For Y2C (R-3m), the biaxial strain in the (0001) plane is varied until the density is 4.547 g/cm³ within 0.020 g/cm³. Each run is an LDA calculation in SIESTA. Calculations are available at 0, +1.5, +3 and +4.5 % and at no other settings.

The first run, at 0 %, gives 4.863 g/cm³. Stretching a crystal usually lowers its density. With the current value too high, that points to +1.5 %, which gives 4.753 g/cm³. By a straight line through the last two points, the target lies at about +4.3 %. The run at +4.5 %, the closest setting available, gives 4.552 g/cm³. Close enough to 4.547 g/cm³, and the search stops here.